## Finding the pressure that gives Au3Ge (Fm-3m) a chosen Fermi velocity

Below, the pressure is varied for Au3Ge (Fm-3m) until its Fermi velocity lies within 0.050 ×10⁵ m/s of 12.438 ×10⁵ m/s. The calculations were done in VASP 6.6.1 with revTPSS. All crystal structures were first relaxed with r2SCAN, and the calculations were then done on those structures. Results can be looked up for the settings 0, 5, 10 and 15 GPa, but not for any intermediate setting.

We start at 0 GPa, which gives 11.529 ×10⁵ m/s.

With the first run at the edge of the range and its value too low, there is just one direction left. We continue with 10 GPa and obtain 12.311 ×10⁵ m/s.

Right direction, not far enough. The next run is at 15 GPa, which gives 12.442 ×10⁵ m/s.

With this result the target of 12.438 ×10⁵ m/s is met, and the search ends.